A search among crystals that contain oxygen for a given maximum zone-centre phonon frequency without LO shift

To find a crystal among 13 crystals that contain oxygen whose maximum zone-centre phonon frequency without LO shift equals 1057.9 cm⁻¹ within 20.0 cm⁻¹, we calculated the maximum zone-centre phonon frequency without LO shift candidate by candidate using PET-OMat-S in UPET. For each candidate, the mean nearest-neighbour distance obtained in earlier calculations is given in the table below.

```
candidate  structure  mean nearest-neighbour distance (Å)
AlCuO2          R-3m                                1.891
LaVSO2        P4/mmm                                2.259
Ti3VO8          C222                                1.946
HfTi2RuO8       P422                                1.959
MnAgO2      P6_3/mmc                                2.071
ScInO3      P6_3/mmc                                2.106
MnCo6O8        Fm-3m                                2.046
VCd2BO6           R3                                1.701
Sr2SiCO6         R32                                1.655
ZrNb2SiO8       Pmm2                                1.982
AlRuBi2O6      Fm-3m                                2.070
NbSbO4          Cmmm                                2.061
PdAs2O6        P-31m                                1.914
```

For crystals that contain oxygen, a larger mean nearest-neighbour distance has mostly been found alongside a lower maximum zone-centre phonon frequency without LO shift in earlier results, which informed the order in which candidates were examined.

The first candidate, MnCo6O8, gives a maximum zone-centre phonon frequency without LO shift of 528.4 cm⁻¹. As the value lies below the target, the search continued with VCd2BO6, which has a smaller mean nearest-neighbour distance of 1.701 Å and gives 1070.1 cm⁻¹. This crystal is therefore the one sought, and the search ended after two runs.